I need the share of Os replaced by Ru at which Al2Os (I4/mmm) has a shear modulus of 150.53 GPa, with a tolerance of 1.00 GPa. To find it I ran PBEsol calculations in VASP at several settings. Only the following settings can be run: 0, 25, 50, 75 and 100 %.

A first calculation at 50 % yields 139.12 GPa. This is below the target, but one run alone does not show the trend. The second run, at 75 %, gives 134.65 GPa. Wrong direction. The next run is at 25 %, on the other side, with 145.14 GPa. Closer, but still short of the target. Going further, to 0 %, gives 150.31 GPa. That is within tolerance, so I stopped there.